Finding the pressure at which AlGaIn2S6 (P-6m2) has a desired mean nearest-neighbour distance

Calculations with MACE-MPA-0+D3(BJ) in MACE were used to locate the pressure at which the mean nearest-neighbour distance of AlGaIn2S6 (P-6m2) came to 2.4225 Å, within 0.0020 Å. Only the settings 0, 1, 2 and 4 GPa were available for the calculations.

The first run, at 1 GPa, gave 2.4171 Å.

Because pressure usually brings the atoms closer together and the last result was too low, the search proceeded to 0 GPa. This run gave 2.4260 Å. No available setting met the target. The target of 2.4225 Å lay between the results for 0 GPa and 1 GPa, which are neighbouring settings, but neither result fell within the tolerance. The closest was 0 GPa, with 2.4260 Å. Linear interpolation between the two results placed the target at about 0.4 GPa.